# Finding the strain along [100] under uniaxial stress that gives SrClF (P4/nmm) a set volume per atom

Which strain along [100] under uniaxial stress gives SrClF (P4/nmm) a volume per atom of 19.96 Å³, within 0.02 Å³? Runs with PET-MAD-S 1.6 in UPET settle it. Only -1.5, 0, +1.5 and +3 % are available as settings for the runs.

A first calculation at 0 % yields 19.86 Å³. The current result is too low. Because stretching a crystal usually gives it more volume, the step goes to +3 %. It gives 20.08 Å³. A straight line through the last two runs reaches the target near +1.4 %. The nearest available setting is +1.5 %, which gives 19.96 Å³. After three runs, the search ends at +1.5 % with 19.96 Å³, which meets the target of 19.96 Å³.